For GaInP2 (Cm), the aim was to find the pressure at which the band gap reaches 1.12 eV, to within 0.01 eV. The calculations were made with PBEsol in VASP. The calculations can only be carried out at 0, 0.5, 1, 1.5 and 2 GPa, so the answer is limited to these settings.

I began at 0 GPa, which gave 1.01 eV. 1 GPa was tried next, because the first run, made at the end of the range of settings, gave a value that was too low and left candidates on one side only. It gave 1.09 eV. On a straight line through the two latest runs, the target falls at about 1.38 GPa. The run at 1.5 GPa, the closest available, gave 1.12 eV. With this result the target is met within the tolerance, after three runs.